At what biaxial strain in the (100) plane does the density of ScBN2 (Cm) come to 3.60 g/cm³, give or take 0.01 g/cm³? This search answers the question with PBEsol calculations run in the unnamed plane-wave code. Runs are available at 0, +0.8, +1.6 and +2.4 % and at no other settings.

We begin at 0 % and obtain 3.68 g/cm³.

The value obtained so far is too high. Since stretching a crystal usually lowers its density, the next run uses +1.6 %, which gives 3.60 g/cm³.

That is within the tolerance, and the search stops here, after two runs in total.